## Finding the strain along [111] under uniaxial stress that gives MgCdGe (half-Heusler) the volume per atom I want

The aim is to locate the strain along [111] under uniaxial stress for which the volume per atom of MgCdGe (half-Heusler) comes to 22.018 Å³ within 0.010 Å³, using MS0 in VASP. We can run the calculation at 0, +0.75, +1.5 and +2.25 % and at no other setting.

A first calculation at +1.5 % comes out at 22.116 Å³. At this point the result is too high. We know that stretching a crystal usually gives it more volume, so the search moves to 0 %, and that run gives 21.968 Å³.

From a straight line through the last two runs, the target should be met at around +0.51 %. The closest setting is +0.75 %, and it gives 22.023 Å³. That meets the target within the tolerance, so we can stop here.